Calculations with HSE06 in the unnamed plane-wave code, made for one candidate at a time, are to find which of 10 bismuth-doped crystals has a change in volume per atom of 1.29 %, within 0.10 %. From earlier calculations, the distances to the site's neighbours of the candidates are as follows.

| candidate | crystal structure | defect | mean distance to neighbours (Å) |
|---|---|---|---|
| ScTaO4 | P2/c | Bi-doped, cell of 24 atoms | 2.083 |
| PbTiO3 | P2_1/m | Bi-doped, cell of 30 atoms | 2.472 |
| MgSiO3 | C2/c | Bi-doped, cell of 40 atoms | 2.078 |
| GeSn2Te4 | P-1 | Bi-doped, cell of 35 atoms | 3.124 |
| CdSiP2 | I-42d | Bi-doped, cell of 40 atoms | 2.760 |
| InTe | rock salt | Bi-doped, cell of 32 atoms | 3.143 |
| ZnAg2SiTe4 | I-4 | Bi-doped, cell of 40 atoms | 2.931 |
| NbTe2 | C2/m | Bi-doped, cell of 27 atoms | 2.926 |
| Sc2Ge2O7 | C2/m | Bi-doped, cell of 33 atoms | 2.064 |
| HfTi4N4 | I4/m | Bi-doped, cell of 36 atoms | 2.426 |

Among bismuth-doped crystals, a larger distance to the site's neighbours has mostly gone together with a smaller change in volume per atom in earlier results, and the choice of candidates follows this trend.

1. For Bi-doped ScTaO4, the first candidate, the calculated change in volume per atom is 1.83 %.
2. The value exceeds the target, so the search moves to a larger distance to the site's neighbours, taking Bi-doped HfTi4N4 (2.426 Å). Its result is 3.71 %.
3. Against the rule of thumb, Bi-doped HfTi4N4 moved the value away from the target. The distance to the site's neighbours alone does not decide the result, and the search continues. Since the value is too high, Bi-doped ZnAg2SiTe4 is chosen next for its larger distance to the site's neighbours of 2.931 Å. It yields 2.36 %.
4. Too high a result calls for a larger distance to the site's neighbours. The choice falls on Bi-doped InTe, whose distance to the site's neighbours is 3.143 Å, and it gives 1.28 %.

This crystal meets the target, and the search ends after four runs.